For MgZnSe2 (R3m), we search for the pressure that gives a band gap of 2.51 eV, with a tolerance of 0.02 eV. The calculations use r2SCAN in VASP. Calculations are limited to this set: 0, 1.5, 3, 4.5 and 6 GPa.

Our starting point is 0 GPa, with a result of 2.24 eV. The first run, at the outermost setting, gave a value that is too low. With that, the search can only move in one direction. Next comes 1.5 GPa, with a result of 2.34 eV. A linear estimate from the last two runs points to about 4.1 GPa. We take 4.5 GPa, the closest available setting, and get 2.51 eV. We stop at 4.5 GPa, where the value of 2.51 eV meets the target. In total we made three runs.